## Finding the biaxial strain in its plane that gives SnSe2 (single layer) the wanted maximum zone-centre phonon frequency without LO shift

This page tracks a search: what biaxial strain in its plane brings the maximum zone-centre phonon frequency without LO shift of SnSe2 (single layer) to 256 cm⁻¹, to within 1 cm⁻¹? The calculations use PBE in CP2K 2026.2. We can run the calculations only at -1.5, 0, +1.5 and +3 %.

We start at 0 % and get 250 cm⁻¹. This is too low, and one run does not show which way to go, so we try −1.5 % next. It gives 256 cm⁻¹. This lies within the tolerance, so the search stops here after two runs.